The task: among 14 crystals that contain gallium, find a crystal with a formation energy of −2.9307 eV/atom, within 0.1000 eV/atom. SIESTA 5.4.2 with LDA calculates one candidate after another.

We know the mean nearest-neighbour distance of each candidate from earlier calculations, and the table shows these values.

\begin{tabular}{lr}
\hline
candidate & mean nearest-neighbour distance (Å) \\
\hline
Ga2InSb3 (P3m1) & 2.66 \\
GaP (wurtzite) & 2.34 \\
AlGa2SbAs2 (I-4m2) & 2.49 \\
TiGaSb (Fdd2) & 2.72 \\
GaAlSb2 (P3m1) & 2.64 \\
Ga2InN3 (C2/m) & 2.12 \\
GaS (R3m) & 2.33 \\
Ga4In2As5P (Cm) & 2.45 \\
GaAgTeSe (Pm) & 2.67 \\
Ga3InSe4 (P3m1) & 2.49 \\
Ga3InAsP3 (P3m1) & 2.39 \\
YGa2InO6 (R3) & 1.98 \\
AlGaO3 (R32) & 1.88 \\
GaSb (P4/nmm) & 2.99 \\
\hline
\end{tabular}

To choose among the candidates, the search uses what earlier results show for crystals that contain gallium, namely that a larger mean nearest-neighbour distance mostly comes with a higher formation energy.

We begin with Ga2InSb3 and obtain −0.0889 eV/atom. This is too high, so the next candidate has a smaller mean nearest-neighbour distance: AlGaO3, with 1.88 Å. It gives −2.9335 eV/atom. With this result, the search has found the crystal it needs.